At what biaxial strain in the (001) plane does the mean nearest-neighbour distance of Al3Ag (P4/mmm) come to 2.7747 Å (within 0.0020 Å)? To find out, we ran PET-OMAD-S calculations in UPET 0.3.1. Only a fixed set of settings is available for runs, namely -3, -2, -1 and 0 %.

We start at 0 % and get 2.8203 Å. Given that stretching a crystal usually moves its atoms apart, and with the last value too high, the search moves on to -1 %. That run gives 2.8172 Å.

We are closer but not yet there, so the next run goes further, to -2 %. It gives 2.8036 Å. Going further in the same direction, the run at -3 % gives 2.7750 Å. This falls inside the tolerance, so the search is finished.